Calculations with LDA, run in FLEUR, were used to find the strain along [11-20] under uniaxial stress that brings the minimum direct gap of HfSe2 (CdI2 type) to 1.317 eV, allowing a deviation of 0.007 eV. The crystal structures used here had been relaxed beforehand with r2SCAN+D3(BJ). For this question the available runs cover -1.5, -1, -0.5 and 0 % only.

Starting at −1 %, the calculation gives 1.222 eV.

The value is too low so far, and with a single data point the direction is not yet known. The second run, at 0 %, comes out at 1.317 eV. With this the result falls inside the tolerance, so no further runs are needed.